# Selection from crystals of space group P3m1 on the basis of effective hole mass

The aim was to find which of 10 crystals of space group P3m1 has an effective hole mass of 1.28 mₑ to within 0.04 mₑ. Candidates were calculated one after another with FLEUR MaX-R8.1 at the PBE level. Prior to these calculations, all structures were relaxed at the PBEsol level.

Below, the minimum direct gap known from earlier calculations is tabulated for each of the candidates.

```
candidate	minimum direct gap (eV)
YGa2N3	1.49
ZnCdSe2	0.78
MgZn2Se3	1.56
CuAgCl2	0.41
Zn3SeS2	1.62
Zn2HgSeS2	0.64
Sc2AlGaN4	2.87
HfSiC2	1.35
Ga2BP3	0.91
AlGaInP3	1.16
```

Earlier results for crystals of space group P3m1 show that those with a larger minimum direct gap mostly have a larger effective hole mass. This trend was used to guide the choice of candidates. The calculation for ZnCdSe2, chosen as the first candidate, yielded 0.22 mₑ. The result lay below the target. Accordingly, a candidate with a larger minimum direct gap was selected, namely Zn3SeS2 (1.62 eV), which gave 0.33 mₑ. As the value was too low, Sc2AlGaN4 was taken next because of its larger minimum direct gap of 2.87 eV. A value of 3.36 mₑ was obtained. The search was ended without a match after three runs. From the results obtained and the rule used to guide the search, the wanted crystal would be expected to have a minimum direct gap between 1.62 eV and 2.87 eV, but none of the untried candidates falls within this interval. The closest value was found for Zn3SeS2, at 0.33 mₑ.